**Target Young's modulus among crystals of space group Pm that contain rhodium**

The aim is to find, among 9 crystals of space group Pm that contain rhodium, one with a Young's modulus of 212.3 GPa (tolerance 3.0 GPa). Candidates are calculated one by one using PET-OMat-S in UPET 0.3.1. Earlier calculations give the following values of formation energy for the candidates:

| candidate | formation energy (eV/atom) |
|---|---|
| CoRh | 0.067 |
| RhRu3W2Mo2 | 0.043 |
| MnRhB2P2 | -0.129 |
| Mn4RhIr3Si4 | -0.560 |
| Co10NiRh5 | 0.026 |
| Al4NiCuRhRu | -0.677 |
| CoNiRhRu | 0.097 |
| ScCo3Rh3P4 | -0.821 |
| Co6NiRh | 0.036 |

The choice was guided by earlier results for crystals of space group Pm that contain rhodium: where the formation energy is higher, the Young's modulus is mostly higher as well.

Al4NiCuRhRu is calculated first and gives 191.3 GPa. With the result too low, the next choice is Mn4RhIr3Si4, which has a higher formation energy (-0.560 eV/atom). The calculation gives 180.0 GPa. The rule of thumb fails for Mn4RhIr3Si4: its result is further from the target than before. Formation energy therefore cannot be the only factor, and the search continues. As the result falls short of the target, the next candidate has a higher formation energy. Co10NiRh5 (0.026 eV/atom) yields 212.3 GPa. This crystal meets the target within the tolerance, and the search finished after three runs.